Our goal is a mean nearest-neighbour distance of 2.086 Å, within 0.008 Å, among 13 crystals of space group R3 that contain oxygen. We run PBE in GPAW on one candidate at a time.

Before starting, here is the mean atomic mass of every candidate, taken as known.

| candidate | mean atomic mass (u) |
|---|---|
| Ti2CoNiO6 | 30.94 |
| BaAl2SnO6 | 40.60 |
| Mn2NiSnO6 | 38.33 |
| MgCdSn2O6 | 47.01 |
| TiAl3O6 | 22.48 |
| SrAl2SnO6 | 35.63 |
| Co3PO4F3 | 29.89 |
| TaNbAg2O6 | 58.56 |
| La2LuAlO6 | 57.58 |
| CoNi2TeO6 | 39.99 |
| MgSn2PbO6 | 56.49 |
| LuAl3O6 | 35.19 |
| ZrTiMn2O6 | 34.50 |

We can use a trend from earlier results here. For crystals of space group R3 that contain oxygen, those with a higher mean atomic mass mostly also have a larger mean nearest-neighbour distance.

1. First we calculate SrAl2SnO6 and get 1.977 Å.
2. Too low. We pick MgSn2PbO6, whose mean atomic mass is higher at 56.49 u, and obtain 2.123 Å.
3. The last two results give a linear estimate of about 51.20 u for the mean atomic mass. Of the crystals still left, MgCdSn2O6 is closest at 47.01 u. Its result is 2.087 Å.

Its value is close enough to 2.086 Å, which makes it the crystal we wanted. The search took three runs.